## Control of the mean nearest-neighbour distance of RuSn2 (I4/mcm) by the pressure

Calculations with r2SCAN in VASP locate the pressure at which the mean nearest-neighbour distance of RuSn2 (I4/mcm) comes to 2.712 Å, accepting a deviation of 0.005 Å. We compute this quantity only at 0, 5, 10, 15 and 20 GPa.

Starting at 0 GPa, we obtain a value of 2.793 Å. So far the value is too high. The known trend that pressure usually brings the atoms closer together points toward 5 GPa, and the run there produces 2.763 Å. A linear estimate from the last two runs puts the target near 13.5 GPa, so we run at 15 GPa, the closest available setting, and obtain 2.715 Å. This run satisfies the tolerance and completes the search.